Using LDA in SIESTA 5.4.2, we search for the biaxial strain in the (001) plane at which the density of AlIn2SbP2 (I-4m2) equals 4.648 g/cm³ to within 0.004 g/cm³. Here the choice is limited: a run can be performed at -0.75, 0, +0.75 and +1.5 %, and at no other setting.

Our first run is made at 0 % and returns 4.703 g/cm³.

So far the result is too high. Physics tells us that stretching a crystal usually lowers its density, and following that hint we move to +1.5 %, where the value comes out at 4.649 g/cm³.

The result therefore lies close enough to the target of 4.648 g/cm³, and we stop after two runs.